We wish to determine the pressure that brings the mean nearest-neighbour distance of ScNiSb (half-Heusler) to 2.547 Å, to within 0.003 Å. The calculations are made in SIESTA with PBEsol. It should be kept in mind that runs are possible at 0, 2.5, 5, 7.5 and 10 GPa and at no other settings.

Our starting point is 0 GPa, which gives 2.609 Å.

Our result is too high, and we use what is known to decide the next step. As pressure usually brings the atoms closer together, the appropriate setting is 5 GPa. With it we obtain 2.577 Å.

A linear estimate from the last two runs places the target near 9.7 GPa. The closest setting we can use is 10 GPa, and there the result is 2.549 Å.

With this result the target is met within the tolerance. In total the search required three runs.